### Worked example: searching crystals of space group P6_3/mmc for a target minimum direct gap

Let us find, among 14 crystals of space group P6_3/mmc, one whose minimum direct gap is 0.5 eV within 0.1 eV. We calculate the candidates one by one with LDA in VASP 6.6.1. Earlier calculations give the mean nearest-neighbour distance for each candidate, as listed here.

| candidate | mean nearest-neighbour distance (Å) |
|---|---|
| NaTaO2 | 2.168 |
| NaNbO2 | 2.176 |
| WS2 | 2.391 |
| K2S | 3.108 |
| ScInO3 | 2.064 |
| K3Sb | 3.439 |
| MgTe | 2.781 |
| K2Se | 3.218 |
| CuScO2 | 1.870 |
| AlS | 2.297 |
| K2Te | 3.409 |
| Zr2SN2 | 2.244 |
| ScAuO2 | 2.033 |
| LiNbO2 | 2.086 |

For crystals of space group P6_3/mmc, earlier results show the mean nearest-neighbour distance and the minimum direct gap mostly moving in opposite directions, so a larger mean nearest-neighbour distance suggests a smaller minimum direct gap. That guides our choice. Starting with WS2, we get 1.9 eV. Since the result exceeds the target, the next candidate has a larger mean nearest-neighbour distance. This is K3Sb (3.439 Å), which gives 0.5 eV. So this crystal is the one we were looking for.